The task: find the biaxial strain in its plane at which ZrAsBr (single layer) has a maximum zone-centre phonon frequency without LO shift of 235 cm⁻¹, within 1 cm⁻¹. We calculate with PBE in GPAW. The answer has to come from a fixed set of settings, because runs are possible only at 0, +1, +2 and +4 %.

We begin at 0 %, which gives 256 cm⁻¹. Our first choice is the setting at one end of the range, and the result is too high. Only one side is left to search. We continue with +1 %, which gives 251 cm⁻¹. We fit a straight line to the last two runs and read off about +4.2 %. The run at +4 %, nearest to that, gives 235 cm⁻¹. The result matches 235 cm⁻¹ within the tolerance, which ends the search.